Task: find the share of Ni replaced by Co at which the formation energy of Ni3PtGe4 (Pm) reaches -0.3235 eV/atom, within 0.0020 eV/atom. Each trial is a PET-OMat-S calculation in UPET. The settings that can be run are 0, 33.3, 66.7 and 100 %, and nothing in between.

The first run, at 66.7 %, gives -0.2955 eV/atom.

The value is too high. One run alone does not tell the direction, so we try 33.3 % next and get -0.3223 eV/atom.

This result lies within the tolerance, and the search ends here.